For ZnInCuSb2 (Pmmm), the pressure is sought that gives a lattice parameter c of 9.4739 Å, with a tolerance of 0.0100 Å. All runs use PBE in the unnamed plane-wave code. The available settings are limited to 0, 1.5, 3 and 6 GPa, and each run uses one of these.

The first run is made at 0 GPa and gives 9.5506 Å. At this stage the result is too high, and pressure usually shortens the lattice parameters. Setting 3 GPa is therefore run next. It gives 9.4104 Å.

Drawing a straight line through the two latest results puts the target near 1.6 GPa, so the next run is at 1.5 GPa. It gives 9.4722 Å. This meets the target of 9.4739 Å within the tolerance, and the search stops here.